Goal: among 11 crystals that contain nitrogen, one with a minimum direct gap of 1.0 eV, within 0.1 eV. The minimum direct gap is calculated per candidate with optB88-vdW in VASP. The table below lists the mean nearest-neighbour distance of each candidate from earlier calculations.

| candidate | mean nearest-neighbour distance (Å) |
|---|---|
| InBAsN (Amm2) | 1.74 |
| BN (P6_3/mmc) | 1.45 |
| GaBAsN (Amm2) | 1.69 |
| Ca2ZnN2 (I4/mmm) | 2.06 |
| GaAlN2 (R-3m) | 2.07 |
| Sr2ZnN2 (I4/mmm) | 2.12 |
| LaN (P6_3/mmc) | 2.48 |
| BN (P-6m2) | 1.45 |
| B4PN3 (P-43m) | 1.67 |
| YScGaN3 (P3m1) | 2.26 |
| AgNO2 (Imm2) | 1.51 |

For crystals that contain nitrogen, earlier results link a larger mean nearest-neighbour distance to a smaller minimum direct gap in most cases. The choice of candidates follows this rule.

1. The search begins with B4PN3, which gives 2.0 eV.
2. Since the value is above the target, the next choice is Ca2ZnN2, whose mean nearest-neighbour distance is larger at 2.06 Å. The result is 1.0 eV.

Ca2ZnN2 meets the target with 1.0 eV. The search took two runs.